## Locating the pressure at which MoSeO4 (Cmmm) attains a given lattice parameter b

The aim was to find the pressure for which MoSeO4 (Cmmm) has a lattice parameter b of 3.235 Å, to a tolerance of 0.001 Å. Calculations were carried out with PBEsol in VASP. Runs are available at 0, 2.5, 5 and 7.5 GPa and at no other settings.

We began at 7.5 GPa, which yielded 3.215 Å. The next setting, 2.5 GPa, was selected on physical grounds: the value so far was too low, and pressure usually shortens the lattice parameters. This run gave 3.228 Å. A linear estimate based on the last two runs places the target near -0.2 GPa. We therefore calculated at 0 GPa, the closest available setting, and obtained 3.235 Å. The result is within the tolerance, and no further runs were needed. In total the search took three runs.

The table below lists all runs described above in the order in which they were carried out.

```json
[
  {"pressure (GPa)": 7.5, "b (Å)": 3.215},
  {"pressure (GPa)": 2.5, "b (Å)": 3.228},
  {"pressure (GPa)": 0, "b (Å)": 3.235}
]
```